Using PET-OMat-S in UPET 0.3.1, candidates from 12 crystals that contain lithium are calculated one after the other until one has a Young's modulus within 9.00 GPa of 280.94 GPa.

From earlier runs, the mean nearest-neighbour distance of each candidate is as follows.

```
candidate      structure  mean nearest-neighbour distance (Å)
Ba2NaLiSb2         P-62m                                3.293
Li2TaAsO6             R3                                1.898
LiInPtPb           F-43m                                2.960
LiFe3Co3SiGe3        R3m                                2.389
Li2VSbO6            P4/m                                1.991
LiCu2          CdI2 type                                2.574
Li2TaNbO6             R3                                1.946
Na3Li4AgSe4        P-43m                                2.770
LiAl2Rh          Heusler                                2.611
NaLi2HfCuSe4       P-42m                                2.586
Na3LiGe8N12           Cm                                1.917
LiAlSe2              R3m                                2.380
```

Among crystals that contain lithium, a larger mean nearest-neighbour distance has mostly gone with a lower Young's modulus in earlier results, so the choice is made with that in mind. LiAlSe2 is calculated first and gives 41.26 GPa. Below target, so the next pick is Li2TaAsO6, whose mean nearest-neighbour distance, 1.898 Å, is smaller. Result: 281.52 GPa. This is the crystal we were looking for, so the search stops here.